Using r2SCAN+rVV10 in VASP 6.6.1, we will calculate the band gap of 11 crystals of space group Amm2 one by one until we find one at 0.570 eV, allowing a deviation of 0.100 eV.

Before we start, let's look at the volume per atom of each candidate, as found in earlier calculations.

```
candidate,volume per atom (Å³)
AlBAsN,16.2
Al2B4Sb3N3,16.8
Al2PN,15.3
Nb3Ag2TeS6,19.6
NaLiTa2O6,12.2
Ge2SeS,21.4
GaBN2,11.0
CrWO6,13.4
RbNaTa2O6,12.6
La2AlGa3Ni2,19.7
Ga2BN3,11.5
```

Here a trend helps: among crystals of space group Amm2, a larger volume per atom mostly goes with a smaller band gap, according to earlier results. This guides which candidate to try next. We begin with GaBN2. Its calculated band gap is 3.183 eV. Because the result is too high, we choose Nb3Ag2TeS6, whose volume per atom of 19.6 Å³ is larger. Its result is 0.000 eV. Because the result is too low, we choose Al2B4Sb3N3, whose volume per atom of 16.8 Å³ is smaller. Its result is 0.000 eV. This is too low, so a crystal with a smaller volume per atom is taken next: Al2PN, with 15.3 Å³. It gives 0.587 eV. This is the crystal we were looking for, so the search is finished.